At which biaxial strain in its plane does ZrHfSn2Te8 (single layer) reach a density of states near the Fermi level of 0.303 states/eV per atom, within 0.004 states/eV per atom? We settle this with r2SCAN calculations done in GPAW 26.7.0. Only the settings -1.5, -0.75, 0, +0.75 and +1.5 % are available for runs.

Our first calculation was done at 0 %. It gives 0.261 states/eV per atom. This is too low. A single run says nothing about which way the value moves, so we tried +0.75 % as well and got 0.237 states/eV per atom. Taking a straight line through the last two runs, we expect the target near −1.31 %. The run at −1.5 %, the nearest setting available, gives 0.302 states/eV per atom. This lies close enough to the target value of 0.303 states/eV per atom, so no further runs are needed.

Here is the full list of runs described in this section, in the order in which they were carried out.

\begin{tabular}{lr}
\hline
strain (\%) & DOS within 0.2 eV of the Fermi level (states/eV per atom) \\
\hline
0 & 0.261 \\
0.75 & 0.237 \\
-1.5 & 0.302 \\
\hline
\end{tabular}